# Finding a match in formation energy among crystals that contain aluminium

The question is which of 11 crystals that contain aluminium has a formation energy of −0.9315 eV/atom, within 0.0300 eV/atom. I calculated the formation energy with PET-OMAD-S in UPET, one candidate at a time. From earlier calculations we already know the volume per atom of every candidate:

```
candidate	structure	volume per atom (Å³)
Sc3AlInN5	R3m	10.86
ScAlSb2	R3m	31.76
Al3Ga2BSb6	P3m1	26.97
HfAlIrRu	F-43m	15.05
Al2PtRh	P4/mmm	13.70
NbAlWC	P6_3mc	13.70
Al3BAs2P2	P3m1	19.36
Al2In3SbP4	Cm	24.89
Al3GaAg4S8	C2	20.75
TiAl2Ru3	P-3m1	13.47
AlGa2InAs2N2	Cm	17.43
```

What helps here is that, in earlier results for crystals that contain aluminium, a larger volume per atom has mostly come with a higher formation energy. So the volume per atom can guide which one to check.

The first candidate is Al3GaAg4S8, and its formation energy comes out at −0.7007 eV/atom.

Since the result is above the target, I picked a crystal with a smaller volume per atom, Al3BAs2P2 with 19.36 Å³, and got −0.2732 eV/atom.

Al3BAs2P2 went in the opposite direction to what the volume per atom suggested, so the volume per atom is only a rough guide. Since the result is above the target, I picked a crystal with a smaller volume per atom, Sc3AlInN5 with 10.86 Å³, and got −1.4329 eV/atom.

A straight-line fit to the last two points suggests a volume per atom of about 14.54 Å³. That makes HfAlIrRu (15.05 Å³) the best remaining pick, and it comes out at −0.9257 eV/atom.

This one meets the target of −0.9315 eV/atom, so the search ends here after four runs.